Using VASP 6.6.1 with r2SCAN, the ionisation energy is calculated for candidates from 10 films with (100) faces, one at a time, until one reaches 5.249 eV within 0.100 eV. Earlier calculations give the following values of mean nearest-neighbour distance for the candidates.

| candidate | crystal structure | film | mean nearest-neighbour distance (Å) |
|---|---|---|---|
| Cd5Te4Se(100) | I-4m2 | 9.1 Å | 2.742 |
| CO2(100) | P4_12_12 | 6.0 Å | 1.284 |
| InCl(100) | Cmcm | 8.6 Å | 2.815 |
| TiGeO4(100) | P-42_1m | 9.1 Å | 1.850 |
| Mg5Te3Se2(100) | C2/m | 9.2 Å | 2.713 |
| TaNO(100) | P2_1/c | 4.9 Å | 1.954 |
| AlIn2SbAs2(100) | Imm2 | 6.4 Å | 2.590 |
| BeO(100) | P4_2/mnm | 11.5 Å | 1.579 |
| Al3As2P(100) | I-4m2 | 6.0 Å | 2.391 |
| Ag3PS4(100) | Pmn2_1 | 7.5 Å | 2.202 |

In earlier work on films with (100) faces, those with a larger mean nearest-neighbour distance were mostly found to have a lower ionisation energy. Candidates are picked with this in mind.

Starting with TiGeO4(100) gives an ionisation energy of 8.260 eV. The result lies above the target. The next choice, InCl(100), has a larger mean nearest-neighbour distance of 2.815 Å and gives 5.295 eV. This is the crystal that was sought, and the search ends here.